## The Fermi velocity across crystals of the CsCl type that contain nickel and the search for a target value

Which of 9 crystals of the CsCl type that contain nickel has a Fermi velocity of 3.9 ×10⁵ m/s, within 0.1 ×10⁵ m/s? The Fermi velocity is calculated for one candidate at a time with PBE in FLEUR MaX-R8.1. Prior to these calculations, the structures were relaxed with PBEsol.

The mean atomic mass of each candidate is already known and is listed below.

| candidate | mean atomic mass (u) |
|---|---|
| GaNi | 64.21 |
| MgNi | 41.50 |
| NiSn | 88.70 |
| LiNi | 32.82 |
| NiGe | 65.66 |
| NiB | 34.75 |
| TiNi | 53.28 |
| NiSi | 43.39 |
| ZnNi | 62.04 |

Earlier results for crystals of the CsCl type that contain nickel show a tendency for the Fermi velocity to be higher when the mean atomic mass is higher. This is used to guide the selection.

1. We start with NiGe, which gives 6.7 ×10⁵ m/s.
2. Since the result is too high, the next candidate should have a lower mean atomic mass. We choose LiNi, with 32.82 u, and obtain 3.8 ×10⁵ m/s.

This crystal matches the target of 3.9 ×10⁵ m/s within the tolerance and is the one that was looked for.